Using PBEsol in VASP 6.6.1, I search for the biaxial strain in the (010) plane at which the in-plane stress of Hg6Si2O7 (C2/m) equals -3.3 GPa, within 0.3 GPa. For this question, I am limited to -2, -1, +1 and +2 %.

At -1 % the calculation gives -1.7 GPa.

My result is too high at this point. Since more stretching needs more tensile stress, the next setting should be -2 %. It gives -3.5 GPa. With this I have reached -3.3 GPa within the tolerance, after two runs in all.